The search for a given band gap among crystals that contain selenium

Among 11 crystals that contain selenium, one with a band gap of 2.33 eV within 0.08 eV is sought. Candidates are calculated one after the other with HSE06@PBE using GPAW. The calculations were performed on crystal structures that had first been relaxed with PBEsol.

For all candidates, the mean atomic mass is known in advance and is given below.

| candidate | mean atomic mass (u) |
|---|---|
| MgCdSe2 (I-42d) | 74 |
| Ca3Te2Se (P-6m2) | 76 |
| Na2ZrSe3 (P-1) | 62 |
| MgZn2Se3 (P3m1) | 65 |
| KNaSe (half-Heusler) | 47 |
| Mg3ZnSe4 (P-43m) | 57 |
| AlInAg2Se4 (I-4) | 84 |
| ZnCd3Se4 (Pm) | 90 |
| Cd3TeSe2 (Cm) | 104 |
| WPbSe4 (I4_1/a) | 118 |
| Zr3HfSe8 (I-42m) | 90 |

The choice of candidates draws on earlier results for crystals that contain selenium, which indicate that a higher mean atomic mass mostly goes together with a smaller band gap.

The search begins with MgCdSe2, for which the calculation gives 2.45 eV.

Since the result exceeds the target, the next candidate is chosen with a higher mean atomic mass. This is Ca3Te2Se, with a mean atomic mass of 76 u, and its calculation yields 2.38 eV.

This crystal is therefore the one that was sought, and the search ends after two runs.